Searching among crystals that contain phosphorus for a given maximum zone-centre phonon frequency without LO shift

Our task is to find, among 14 crystals that contain phosphorus, a crystal whose maximum zone-centre phonon frequency without LO shift equals 361.17 cm⁻¹ within 8.00 cm⁻¹. Calculations with r2SCAN in VASP are carried out for one candidate at a time. We begin from the values of mean nearest-neighbour distance found in earlier calculations, which are given for each candidate in the table.

| candidate | structure | mean nearest-neighbour distance (Å) |
|---|---|---|
| Al4As3P | Cm | 2.4164 |
| In3CuP2Te2 | P-4m2 | 2.5727 |
| Ru2P | antifluorite | 2.3870 |
| MoP | Pnma | 2.4555 |
| RbMg4As2P | P4/mmm | 2.7636 |
| GaBSbP | R3m | 2.1447 |
| AlIn2AsP2 | P3m1 | 2.4780 |
| Ga3SbAsP | Imm2 | 2.4623 |
| CsMg4As2P | P4/mmm | 2.7787 |
| Mo6As5P | P-62m | 2.5091 |
| CsCd4P3 | P4/mmm | 2.7998 |
| NiSi3P4 | I-42m | 2.1946 |
| GaIn2As2P | Imm2 | 2.5223 |
| AlIn2AsP2 | I-4m2 | 2.4904 |

Since earlier results for crystals that contain phosphorus show that a larger mean nearest-neighbour distance mostly accompanies a lower maximum zone-centre phonon frequency without LO shift, we let the mean nearest-neighbour distance guide the choice.

The first calculation, for NiSi3P4, yields a maximum zone-centre phonon frequency without LO shift of 507.86 cm⁻¹. As the result is too high, we proceed to MoP, whose mean nearest-neighbour distance of 2.4555 Å is larger. The calculation gives 408.95 cm⁻¹. A straight line through the last two results puts the target at a mean nearest-neighbour distance of about 2.5815 Å. Of the remaining candidates, In3CuP2Te2 comes nearest (2.5727 Å), and it gives 309.89 cm⁻¹. A linear estimate from the last two results places the target near a mean nearest-neighbour distance of 2.5120 Å. The closest remaining candidate is Mo6As5P, with 2.5091 Å. It yields 360.65 cm⁻¹. This crystal is therefore the one sought, and the search ends here.